At which pressure does the melting point of Zn (hcp) reach 907.5 K, within 10.0 K? Calculations with PBEsol in VASP 6.6.1 answer this. Melting points come from a machine-learned potential, with a correction to PBEsol. Runs are possible only at 0, 2, 4 and 6 GPa.

The first run is at 0 GPa and gives 660.8 K. The first run used a setting at one end of the range. Its value was too low. Only settings on one side remain. The next run uses 4 GPa. It gives 829.9 K. The linear estimate from the last two runs is about 5.8 GPa. The next run uses the nearest available setting, 6 GPa, and gives 913.0 K. This matches the target of 907.5 K within the tolerance. The search stops here.